# Target band gap of Bi2Se3 (Pnma) and the corresponding pressure

The question is at which pressure the band gap of Bi2Se3 (Pnma) comes to 0.73 eV, within 0.01 eV. It was answered by calculations with LDA using VASP 6.6.1. Calculations can be performed only at the following settings: 0, 1.5, 3 and 6 GPa.

At 0 GPa, the first calculation yielded 0.80 eV.

Since the first run, at the outermost setting, gave too high a value, only one direction was left open. Accordingly, 3 GPa was examined next, and 0.68 eV was obtained.

By a linear estimate, the target is reached at about 1.8 GPa. The run at the nearest setting, 1.5 GPa, yielded 0.73 eV.

This lies within the tolerance, and the search was ended after three runs.